Among 9 crystals of space group Cm, the aim is to find one whose shear modulus equals 30 GPa to within 4 GPa. Candidates are calculated one after another with PBE in the unnamed code. Earlier calculations give the mean nearest-neighbour distance of each candidate, listed in the following table.

```
candidate      mean nearest-neighbour distance (Å)
Si2SnC3                                     1.9347
Al2Ga3InN6                                  1.9412
Si5GeSn2                                    2.4654
Al3In3Bi3AsP2                               2.5486
AlGa2InSbAs3                                2.5263
Al3GaB2N6                                   1.7193
Al6SbAs3P2                                  2.4451
Sn4TeSe2S5                                  2.6573
GePb4Te2Se3                                 2.9412
```

Within crystals of space group Cm, earlier results link a larger mean nearest-neighbour distance to a smaller value of shear modulus in most cases. The candidates are chosen accordingly. Starting with Al3GaB2N6, the shear modulus is found to be 127 GPa. Too high a value calls for a larger mean nearest-neighbour distance, so Al3In3Bi3AsP2 (2.5486 Å) follows. It gives 24 GPa. From a linear estimate, the target corresponds to a mean nearest-neighbour distance of about 2.5003 Å. The search continues with AlGa2InSbAs3, whose mean nearest-neighbour distance of 2.5263 Å is nearest, and obtains 32 GPa. AlGa2InSbAs3 meets the target with 32 GPa, after three runs.